## CuAgPdSn (Pm): biaxial strain in the (100) plane required for a given strain normal to the plane

Task: find the biaxial strain in the (100) plane at which the strain normal to the plane of CuAgPdSn (Pm) reaches -1.692 %, within 0.300 %. Calculations use r2SCAN in VASP. No settings other than -2.4, -1.2, +1.2 and +2.4 % can be run.

Run 1 at +2.4 %: -3.073 %. Status: the value is too low. It is known that a crystal that is stretched in a plane usually gets thinner across it. Setting -1.2 % lies on the side this indicates, and its result is 1.554 %. Fitting a straight line to the last two results puts the target near +1.3 %. A run at +1.2 %, the nearest available setting, yields -1.554 %. The search ends here, since the result is close enough to the target. Total: three runs.